The question addressed by these PBE calculations in VASP 6.6.1 is at which share of Sr replaced by Ba the mean nearest-neighbour distance of SrZrO3 (Pnma) equals 2.1975 Å, within a tolerance of 0.0020 Å. Runs can be performed at 0, 25, 50 and 75 %, and at no settings in between.

At 75 %, the first calculation gives a value of 2.2368 Å. The opening run sat at one end of the available settings, and the value it produced was too high. The remaining candidates all lie on one side, so 50 % comes next. Its result is 2.2176 Å. From the last two runs, a linear estimate puts the target at about 24 %. The closest setting available is 25 %, and there the result is 2.2066 Å. A linear estimate from the last two results places the target near 4 %, so the next run is at 0 %, the closest available setting. It yields 2.1986 Å. That value is close enough to the target of 2.1975 Å, and no further runs are needed.